Using PBE in VASP, we search for the biaxial strain in the (11-20) plane that gives AlSb (wurtzite) a volume per atom of 29.3 Å³, within 0.1 Å³. At settings other than -2.4, -1.2, 0, +1.2 and +2.4 %, no runs could be done.

Starting at 0 % gives a value of 30.2 Å³. Up to this point the value was too high. It is known that stretching a crystal usually gives it more volume, so the search moved to -2.4 % and obtained 29.3 Å³. The difference from the target is within the tolerance, and the search was complete after two runs.